The question is at which biaxial strain in the (0001) plane the Fermi velocity of TaNbC2 (R-3m) reaches 7.53 ×10⁵ m/s, within 0.01 ×10⁵ m/s. I answered it with PBE calculations in VASP 6.6.1. Before these calculations, the structures had been relaxed with LDA. The set of possible settings is fixed: 0, +0.75, +1.5 and +2.25 %.

I started at 0 %, which gives 7.64 ×10⁵ m/s. The opening run was at the limit of the settings and gave too high a value. All other settings are therefore on the same side, and +0.75 % came next. It returned 7.53 ×10⁵ m/s. That is within the tolerance, so the search stops here.